### Identification of a crystal with the required minimum direct gap among crystals with the cubic perovskite structure

Sought is the crystal among 8 crystals with the cubic perovskite structure with a minimum direct gap of 1.254 eV, within 0.070 eV. The minimum direct gap is calculated one candidate at a time with vdW-DF-cx in SIESTA 5.4.2. Each candidate is listed below together with its known mean atomic mass.

<table>
<tr><th>candidate</th><th>mean atomic mass (u)</th></tr>
<tr><td>CsPbF3</td><td>79.4</td></tr>
<tr><td>BaZrO3</td><td>55.3</td></tr>
<tr><td>CsPbBr3</td><td>116.0</td></tr>
<tr><td>CsPbI3</td><td>144.2</td></tr>
<tr><td>SrSnO3</td><td>50.9</td></tr>
<tr><td>CsPbCl3</td><td>89.3</td></tr>
<tr><td>BaTiO3</td><td>46.6</td></tr>
<tr><td>KMgH3</td><td>13.3</td></tr>
</table>

For crystals with the cubic perovskite structure, earlier calculations indicate that the minimum direct gap is mostly smaller where the mean atomic mass is higher. Candidates are selected with this in mind.

First, BaZrO3 is calculated. Its minimum direct gap is 3.332 eV. Too high. A higher mean atomic mass is chosen next, that of CsPbBr3 (116.0 u), which yields 1.610 eV. A straight line through the last two results puts the target at a mean atomic mass of about 128.5 u. CsPbI3 comes nearest among those left (144.2 u) and gives 1.285 eV. This crystal is therefore the one that was sought, and the search ends.